Searching among films with (110) faces that contain oxygen for a chosen ionisation energy

Which of 9 films with (110) faces that contain oxygen comes to an ionisation energy of 5.985 eV, within 0.100 eV, is found by calculating the candidates one after another with PBE in Quantum ESPRESSO 7.5. Previous calculations have established the mean nearest-neighbour distance of every candidate. These values are collected in the following table.

```
candidate     crystal structure                     film  mean nearest-neighbour distance (Å)
Si4SeO7(110)                  –  12 Å, Se at the surface                                1.662
Ga2O3(110)                 C2/m                   12.0 Å                                1.858
CaV2O6(110)                C2/m                   10.4 Å                                1.767
Ca4ZnO5(110)               I4/m                   15.9 Å                                2.238
CaO(110)              rock salt                    6.8 Å                                2.243
MgO(110)              rock salt                   10.5 Å                                2.066
TiO2(110)                rutile                    6.6 Å                                1.860
Ti2N2O(110)              Cmc2_1                    5.2 Å                                1.813
SiO2(110)                rutile                    9.0 Å                                1.746
```

For films with (110) faces that contain oxygen, earlier results suggest a useful rule: where the mean nearest-neighbour distance is larger, the ionisation energy is mostly lower. This helps decide which candidate to try. For CaO(110), tried first, the ionisation energy is 3.717 eV. This is too low, so the next candidate should have a smaller mean nearest-neighbour distance: TiO2(110), with 1.860 Å. It gives 7.460 eV. A linear estimate from the two latest results suggests a mean nearest-neighbour distance of roughly 2.011 Å. Among those not yet tried, MgO(110) is nearest, with 2.066 Å. Its result is 4.647 eV. After three runs, the search comes up empty. The results point to a mean nearest-neighbour distance somewhere between 1.860 Å and 2.066 Å for the wanted crystal, but no remaining candidate has one there. The nearest was MgO(110), at 4.647 eV.